This search looks for the biaxial strain in the (001) plane that gives Al5CuWMo (P4/mmm) an in-plane stress of 5.0 GPa. The tolerance is 0.6 GPa. Each run uses PBE in VASP. Only -1.6, -0.8, +0.8 and +1.6 % can be used. Other settings are not available for runs.

The search starts at +0.8 %. The result is 2.8 GPa.

The value so far is too low. It is known that more stretching needs more tensile stress. The next setting is therefore +1.6 %. It gives 5.3 GPa.

This lies within the tolerance. The search took two runs.